Here is a search problem. For GaInAsP (P3m1), at which biaxial strain in the (0001) plane does the density come to 4.998 g/cm³ within 0.010 g/cm³? The runs use r2SCAN in VASP. The available settings are limited to -2.4, -1.6, -0.8 and 0 %.

Run one is at 0 % and yields 4.973 g/cm³. The value so far is too low. Since stretching a crystal usually lowers its density, the next setting should be -1.6 %. It gives 5.099 g/cm³. Since the target falls between the runs at -1.6 % and 0 %, the next setting is -0.8 %, in between. The result is 5.035 g/cm³. The target of 4.998 g/cm³ lies between the results for -0.8 % and 0 %, which are neighbours among the available settings, but neither result is within the tolerance. The closest is 0 %, with 4.973 g/cm³. A straight line between the two results would reach the target at about -0.32 %.